Matching a target net spin moment per atom within a set of crystals of space group Pm-3m

In this example we have 9 crystals of space group Pm-3m and want to find one whose net spin moment per atom is 0.52 μB, within 0.06 μB. The net spin moment per atom is calculated for one candidate at a time, using r2SCAN in VASP 6.6.1.

We can draw on earlier calculations here, since they give the volume per atom of every candidate. The table that follows summarizes them.

| candidate | volume per atom (Å³) |
|---|---|
| Ti3CrN4 | 9.41 |
| Mg3NiO4 | 9.14 |
| Fe3PdN | 11.45 |
| CdCo3N | 11.21 |
| Mn4Co8Pb3Sb | 13.82 |
| MnAlCo2 | 11.52 |
| Mn3AlC | 12.42 |
| Sm3InN | 25.03 |
| AlFe3C | 10.92 |

To choose among the candidates, we rely on earlier results for crystals of space group Pm-3m. In those, a larger volume per atom has mostly been accompanied by a larger net spin moment per atom. We begin with Sm3InN, whose net spin moment per atom comes out as 3.33 μB. To bring the value down toward the target, we pick a crystal with a smaller volume per atom, namely AlFe3C with 10.92 Å³. It yields 1.16 μB. Since the result is too high, the next candidate should have a smaller volume per atom. Mg3NiO4, at 9.14 Å³, gives 0.00 μB. Estimate by straight line: volume per atom ≈ 9.94 Å³. Next Ti3CrN4 (9.41 Å³): 0.32 μB. This is where the search finishes, and it finishes without finding the crystal we wanted. From what we have learned so far, and following the rule behind the search, its volume per atom ought to fall between 9.41 Å³ and 10.92 Å³. None of the remaining candidates has a volume per atom in that interval, so no further runs are needed. For reference, the best result came from Ti3CrN4, at 0.32 μB.